The task was to find a crystal with a longitudinal speed of sound of 7.614 km/s, within 0.200 km/s, among 11 crystals of two elements. Calculations used r2SCAN in VASP, one crystal after another. Each candidate had a volume per atom from previous calculations. These values are listed below.

```
candidate  structure  volume per atom (Å³)
Si3Sn           Cmcm                 23.41
SO3             R-3c                  7.69
ThAs       CsCl type                 24.33
HfS2           Fd-3m                 22.95
Si7Sn          I-42m                 21.68
ZrSi            Pnma                 17.66
MgTe        wurtzite                 33.73
MgS        rock salt                 17.51
Si3Pb          P-4m2                 24.55
ZrSi            Cmcm                 17.62
RuP2            Pnnm                 14.55
```

We relied on a trend seen in crystals of two elements. Where the volume per atom was larger, the longitudinal speed of sound was mostly lower. The next candidate was picked on that basis. We started with HfS2. It gave 4.004 km/s. The result was below the target. We chose RuP2, whose volume per atom was smaller at 14.55 Å³. It gave 8.087 km/s. We drew a straight line through the last two results. It reached the target at a volume per atom of about 15.52 Å³. The closest remaining candidate was MgS (17.51 Å³). It gave 7.708 km/s. The crystal matched the target. We stopped here.